# Which of the crystals that contain silver has the wanted density?

This search goes through 16 crystals that contain silver, calculating one density at a time with PBEsol in the unnamed code, until one comes within 0.3 g/cm³ of 13.6 g/cm³. We already have the mean atomic mass for all candidates, as listed below.

```
candidate   structure  mean atomic mass (u)
AlNiAg2         F-43m                    75
AlGaAg2S4        Ama2                    55
Ag2Bi2SeS3       R-3m                   101
InAgSe2         P-4m2                    95
GaAgPtRu        F-43m                   118
AgMo3           Pm-3n                    99
CuAgRh           P3m1                    91
AlCuAg2          P3m1                    77
Mg4Ag3Au        Im-3m                    77
GaAgSiSe4         I-4                    75
Co4NiAg2Pt     P4/mmm                    88
CoCu2Ag        I4/mmm                    73
Cu2AgPt        I4/mmm                   108
AgPtMo2          Pmm2                   124
Cu2AgIr         I-4m2                   107
CoCu2Ag            P2                    73
```

Earlier results for crystals that contain silver show that those with a higher mean atomic mass mostly have a higher density. We use this to guide the choice of the next candidate. We begin with InAgSe2. Its density comes out as 5.8 g/cm³. That is too low. Moving to a higher mean atomic mass, we take AgPtMo2, whose mean atomic mass is 124 u. Its result is 13.5 g/cm³. The search ends here, as this crystal matches what we were looking for.